The volume per atom of CoNiRuSi6 (P3m1) should come to 13.433 Å³, within 0.070 Å³. I search over the pressure, with PBE in GPAW 26.7.0. I have no settings other than 0, 5, 10, 15 and 20 GPa to work with.

I start at 0 GPa. It gives 13.845 Å³.

I need to correct a value that is too high. Given that pressure lowers the volume per atom, the setting to try is 5 GPa. It yields 13.434 Å³.

That meets the target of 13.433 Å³, and I end the search.